The goal: among 11 crystals that contain oxygen, find a band gap of 3.367 eV. Within 0.200 eV is fine. The band gap comes from revPBE+D3(BJ), run in CP2K 2026.2, candidate by candidate. We don't have to calculate the mean atomic mass. It's already known for every candidate:

```
candidate	mean atomic mass (u)
In2Ge2O7 (C2/m)	44.3
MgO (rock salt)	20.2
KNO2 (Cm)	21.3
Zn3CdO4 (Pm)	46.6
Si2SnO6 (C2)	30.1
BaPbO2 (Pma2)	94.1
RbNaI2O8 (R-3m)	40.9
Ba3PbO (Pm-3m)	127.0
Ge3SnO8 (C222)	38.7
GaInO3 (R3c)	46.5
Si2N2O (Cmc2_1)	20.0
```

We look at earlier results for crystals that contain oxygen. Those with a higher mean atomic mass mostly show a smaller band gap. So we choose with that in mind.

First candidate: GaInO3. Result: 1.543 eV.

Below target. Next is Si2N2O, whose mean atomic mass is lower, at 20.0 u. We get 5.500 eV.

From the last two points, a straight line gives a mean atomic mass of roughly 34.3 u. Si2SnO6 is closest among the rest, at 30.1 u. We get 3.409 eV.

So this is the crystal we were looking for.